## Picking out one of the crystals that contain magnesium by its band gap

Which of these 14 crystals that contain magnesium has a band gap of 2.02 eV, within 0.10 eV? We find out by calculating band gap for one candidate after another with PBE in GPAW. Before any of this, the crystal structures were relaxed using PBEsol. Here's the mean atomic mass of each candidate, which we already know:

```
candidate    structure  mean atomic mass (u)
Mg3ZnSe4          P3m1                 56.77
Mg2GeSe2O2          Cm                 44.45
Mg3Zn2S5          Immm                 36.40
Mg2ZnHgTe4          Cm                103.12
Mg5Cd3S8           P-4                 44.70
Sr2MgWO6         Fm-3m                 47.94
MgZnSi2N4         P2_1                 25.24
Mg2AgPt         P4/mmm                 87.89
Mg3Zn2CdTe6       P31m                 90.14
Mg4SiSnO8         P3m1                 26.57
MgGaN           P4/nmm                 36.01
Mg2SiSnO6           R3                 29.14
MgZn2CdSe4        P3m1                 72.92
Mg2HfSiAs4         I-4                 69.36
```

Here's a helpful pattern: among crystals that contain magnesium, the mean atomic mass and the band gap tend to move in opposite directions. A higher mean atomic mass mostly means a smaller band gap.

Starting with Mg2SiSnO6, the result is 3.62 eV.

Since the result is above the target, we pick Mg3ZnSe4 with its higher mean atomic mass of 56.77 u. That gives 1.99 eV.

This one meets the target of 2.02 eV within the tolerance, which makes it the crystal we were after.